We determine the biaxial strain in the (0001) plane at which the minimum optical phonon frequency of MgZnO2 (R-3m) reaches 153.2 cm⁻¹ to within 0.6 cm⁻¹, using PBEsol calculations performed with VASP. Calculations could be carried out only at 0, +0.8, +1.6 and +2.4 %.

An initial calculation at 0 % yields 165.1 cm⁻¹. A result that is too high at the outermost setting leaves only one direction open. The subsequent run therefore used +1.6 %, for which the value was 157.6 cm⁻¹. From a linear estimate through the last two points, the target is expected near +2.54 %. We therefore run at +2.4 %, the closest available setting, and obtain 153.3 cm⁻¹. The value thus meets the target of 153.2 cm⁻¹ within the stated tolerance, and the search ends here after three runs.